Target: a minimum optical phonon frequency of 289 cm⁻¹, within 5 cm⁻¹. Candidates: 8 crystals that contain aluminium. Method: PBE in CP2K, one candidate per run.

The bulk modulus of every candidate is known from earlier calculations:

| candidate | structure | bulk modulus (GPa) |
|---|---|---|
| Ta3AlC4 | Cmmm | 294.3 |
| Al4AsP2N | R3m | 85.7 |
| InAlSb2 | P3m1 | 41.5 |
| YAlIn2N4 | P3m1 | 126.1 |
| AlB2 | P6/mmm | 183.7 |
| YAlN2 | R3m | 126.2 |
| AlOs2Mo | Heusler | 282.4 |
| ScAl2 | cubic Laves | 88.0 |

Within crystals that contain aluminium, earlier results indicate that the minimum optical phonon frequency is mostly higher where the bulk modulus is higher. This guides which candidate comes next.

The search starts with ScAl2, which gives 159 cm⁻¹.

A higher bulk modulus should raise the result, so AlB2 (183.7 GPa) follows and gives 291 cm⁻¹.

That matches the target of 289 cm⁻¹, so this is the crystal sought. The search ends after two runs.